**Crystals of space group P2/m: picking a crystal by its density**

Which of 10 crystals of space group P2/m has a density of 6.12 g/cm³, within 0.30 g/cm³? You calculate the density for one candidate at a time with PBE in VASP 6.6.1.

For each candidate you already know the mean atomic mass, as listed here.

| candidate | mean atomic mass (u) |
|---|---|
| Ni3CuAg3AuSn4 | 102.92 |
| HfTaC2 | 95.87 |
| Mg5HgO6 | 34.84 |
| ZrPtAs2Cl2 | 84.51 |
| Zn3Pt4Sn3 | 133.26 |
| CuW3 | 153.77 |
| Zr2MoSnTe8 | 118.16 |
| CoBiTe | 131.84 |
| Nb2O5 | 37.97 |
| ReWMoO9 | 50.83 |

Among crystals of space group P2/m, those with a higher mean atomic mass mostly have a higher density in earlier results, and this guides our choice. Nb2O5 comes first, with a density of 4.49 g/cm³. That is too low, so the next candidate has a higher mean atomic mass: ReWMoO9, with 50.83 u. It gives 5.55 g/cm³. Too low, so you choose ZrPtAs2Cl2, whose mean atomic mass is higher at 84.51 u. The calculation gives 6.14 g/cm³. ZrPtAs2Cl2 meets the target with 6.14 g/cm³, after three runs.